Selecting from crystals of space group Pm by bulk modulus

Calculations with PET-OMat-S in UPET 0.3.1, done for one candidate at a time, are used to find which of 9 crystals of space group Pm has a bulk modulus of 183 GPa, within 6 GPa. Known values of volume per atom, from earlier calculations, are collected in the table below for all candidates.

```json
[
  {"candidate": "NiPd2PtSi3Ge", "volume per atom (Å³)": 14.82},
  {"candidate": "Hf2Ti5IrSi8", "volume per atom (Å³)": 15.33},
  {"candidate": "Fe3NiB4", "volume per atom (Å³)": 7.93},
  {"candidate": "ScNi6C2S2", "volume per atom (Å³)": 13.44},
  {"candidate": "AlGa3In2P6", "volume per atom (Å³)": 22.62},
  {"candidate": "Ti2IrRuSi4", "volume per atom (Å³)": 14.19},
  {"candidate": "AlAuIr3B7", "volume per atom (Å³)": 10.69},
  {"candidate": "Sc2AlGa4InAs8", "volume per atom (Å³)": 25.86},
  {"candidate": "Co2Pt2SiGe", "volume per atom (Å³)": 13.25}
]
```

In earlier results for crystals of space group Pm, those with a larger volume per atom were mostly the ones with a lower bulk modulus. This is used to pick the next candidate. For Fe3NiB4, the first candidate, the result is 258 GPa. For ScNi6C2S2, chosen for its larger volume per atom of 13.44 Å³ after a result that was too high, the calculation gives 78 GPa. Next is AlAuIr3B7, with a volume per atom of 10.69 Å³, closest among the remaining candidates to the estimate of 10.23 Å³ from a straight line through the last two results. It gives 215 GPa. From a linear estimate through the last two results, the target lies near a volume per atom of 11.33 Å³. The closest remaining candidate is Co2Pt2SiGe, at 13.25 Å³, which gives 184 GPa. The target of 183 GPa is met within the tolerance by this crystal, and no further candidates are needed.